**Determination of the biaxial strain in the (001) plane at which WMoO6 (P4mm) attains a specified mean nearest-neighbour distance**

For WMoO6 (P4mm), runs with PET-MAD-S 1.6 in UPET were used to locate the biaxial strain in the (001) plane that gives a mean nearest-neighbour distance of 1.802 Å ± 0.001 Å. Calculations are available only at the following settings: -3, -2, -1 and 0 %.

Starting at -2 %, the value obtained is 1.787 Å. As stretching a crystal usually moves its atoms apart, and the value obtained so far was too low, the search continued with 0 %. The result was 1.802 Å. The search therefore ends, having required two runs in total.